**Screening of crystals of space group I422 for a given formation energy**

Calculations with PBE in Quantum ESPRESSO were used to find which of 14 crystals of space group I422 has a formation energy of -2.1001 eV/atom, within 0.0200 eV/atom. We calculated one candidate at a time. For each candidate, the mean nearest-neighbour distance has been calculated previously. The values are collected below.

| candidate | mean nearest-neighbour distance (Å) |
|---|---|
| AuRhPb4 | 3.007 |
| HgPdPb4 | 3.072 |
| Al4CoPt | 2.554 |
| Hf4ZnSi | 2.764 |
| NiHgPb4 | 3.026 |
| MnAl4Cu | 2.507 |
| Al4NiPt | 2.567 |
| Zr4CoCu | 2.721 |
| Zr4CoHg | 2.808 |
| TiFeSb4 | 2.883 |
| HgPtPb4 | 3.065 |
| LiInNi2F8 | 2.011 |
| Zr4CoAu | 2.784 |
| Zr4CoAg | 2.782 |

In earlier results for crystals of space group I422, crystals whose mean nearest-neighbour distance is larger mostly have a higher formation energy. We rely on this trend when selecting candidates.

The first candidate was AuRhPb4, with a formation energy of -0.0494 eV/atom.

With the result above the target, we turned to LiInNi2F8, whose mean nearest-neighbour distance of 2.011 Å is smaller. It yielded -2.0874 eV/atom.

It is therefore the crystal that was looked for. The search required two runs.